Calculations with PBEsol in the unnamed code are used to determine the share of Sn replaced by Ge at which Sn3N4 (I-43d) has a volume per atom of 12.42 Å³, within 0.10 Å³. Because the runs were restricted to 0, 33.3, 66.7, 83.3 and 100 %, intermediate settings are not considered here.

Starting at 0 %, the calculation returns 14.64 Å³. Because the opening run at the extreme end of the range already produced a value above the target, the search could move in one direction only. At 33.3 % the result was 12.72 Å³.

Since the last step did not go far enough, the setting is moved further in the same direction, to 83.3 %, where the result is 11.88 Å³. Drawing a straight line through the two most recent results puts the target near 51 %. The closest setting that can be used, 66.7 %, yields 12.38 Å³. With this value inside the tolerance, no further runs are needed.